## Search for the biaxial strain in the (0001) plane that gives Ti4C3N (R-3m) the wanted mean nearest-neighbour distance

Using SIESTA with PBEsol, a series of runs for Ti4C3N (R-3m) was made to locate the biaxial strain in the (0001) plane that gives a mean nearest-neighbour distance of 2.1325 Å to within 0.0010 Å. Runs are restricted to -0.75, 0, +0.75 and +1.5 %.

Starting at −0.75 %, the calculation yields 2.1174 Å.

It is known that stretching a crystal usually moves its atoms apart. With the current value too low, +0.75 % is chosen next and yields 2.1326 Å.

The result meets the target of 2.1325 Å within the tolerance, which ends the search.

To obtain 2.1325 Å exactly, interpolation between the runs suggests a setting of about +0.740 %.